### Searching films with (11-20) faces that contain arsenic for a target electron affinity

To determine which of 10 films with (11-20) faces that contain arsenic has an electron affinity of 3.58 eV (tolerance 0.05 eV), successive r2SCAN calculations were performed in the unnamed code, one candidate at a time. Structural relaxation had been performed separately, using PBEsol, before the properties were calculated. The table below gives the band gap of every candidate as known from previous calculations.

```
candidate           crystal structure                    film  band gap (eV)
Ga5AsP4(11-20)                    R3m                   3.9 Å            2.0
In5As3P2(11-20)                   R3m                   8.5 Å            1.4
In2AsN(11-20)                     R3m                   7.7 Å            0.5
Ga4InAs5(11-20)                   R3m                   8.1 Å            1.3
AsP(11-20)                          –  9 Å, As at the surface            0.3
GaInAs2(11-20)                    R3m                   8.3 Å            1.4
Al3Ga2SbAs4(11-20)                R3m                   4.1 Å            1.9
Ga4SbAsP2(11-20)                  R3m                   4.0 Å            1.9
GaAlAs2(11-20)                    R3m                   6.0 Å            0.5
In2SbAs(11-20)                    R3m                   4.5 Å            1.6
```

For films with (11-20) faces that contain arsenic, previous calculations indicate that those with a larger band gap mostly have a smaller electron affinity, and the next candidate was chosen on this basis.

The first candidate, Ga4InAs5(11-20), gave an electron affinity of 3.91 eV. Since the value was too high, In2SbAs(11-20) was calculated next, its band gap of 1.6 eV being larger. The result was 3.58 eV. As the value lies within the tolerance, this is the crystal sought, found after two runs.